# Finding the pressure that gives BP (zinc blende) the elastic constant C12 we want

At what pressure does the elastic constant C12 of BP (zinc blende) reach 98 GPa, to within 3 GPa? In this example we answer that question with PBEsol calculations in Quantum ESPRESSO 7.5. We are limited to a fixed set of settings here, namely 0, 5, 10 and 20 GPa, so no other values can be chosen.

We begin at 0 GPa, which gives 81 GPa. Our first run sat at one end of the range of settings, and the value it gave was too low. The only way forward is towards the other end, so we try 10 GPa next and obtain 114 GPa. A straight line through the last two runs reaches the target at about 5.2 GPa. The nearest setting available is 5 GPa, which gives 98 GPa. That falls within the tolerance, and the search is complete.